One candidate at a time, rev-vdW-DF2 calculations in CP2K 2026.2 give the bulk modulus of 11 crystals of space group R-3m, until one reaches 103.5 GPa within 5.0 GPa. For each candidate, the mean nearest-neighbour distance is already known from previous calculations:

```json
[
  {"candidate": "Ti2Si", "mean nearest-neighbour distance (Å)": 2.4716},
  {"candidate": "Hf3TiTe8", "mean nearest-neighbour distance (Å)": 2.8535},
  {"candidate": "Sc2Te2Se", "mean nearest-neighbour distance (Å)": 2.8338},
  {"candidate": "CaHfAs2", "mean nearest-neighbour distance (Å)": 2.7912},
  {"candidate": "SrZrN2", "mean nearest-neighbour distance (Å)": 2.3770},
  {"candidate": "CdBr2", "mean nearest-neighbour distance (Å)": 2.8266},
  {"candidate": "GeSe", "mean nearest-neighbour distance (Å)": 2.5995},
  {"candidate": "Sb2Se3", "mean nearest-neighbour distance (Å)": 2.8863},
  {"candidate": "GeSn", "mean nearest-neighbour distance (Å)": 2.6758},
  {"candidate": "ScInN2", "mean nearest-neighbour distance (Å)": 2.2803},
  {"candidate": "CdI2", "mean nearest-neighbour distance (Å)": 3.0389}
]
```

For crystals of space group R-3m, previous calculations show a trend: as the mean nearest-neighbour distance rises, the bulk modulus mostly falls. A larger mean nearest-neighbour distance therefore suggests a lower bulk modulus.

1. The calculation for Sb2Se3, the first candidate, gives 37.7 GPa.
2. This is too low, so a crystal with a smaller mean nearest-neighbour distance is next: GeSe, with 2.5995 Å. It gives 30.1 GPa.
3. Contrary to the expectation from its mean nearest-neighbour distance, GeSe is further from the target. We continue with this in mind. To raise the result, we choose ScInN2, whose mean nearest-neighbour distance of 2.2803 Å is smaller. The calculation gives 184.9 GPa.
4. Based on a straight line through the last two values, the target lies at a mean nearest-neighbour distance of approximately 2.4481 Å. The closest candidate not yet calculated is Ti2Si, at 2.4716 Å, and its result is 103.2 GPa.

This crystal is therefore the one sought, and the search ends after four runs.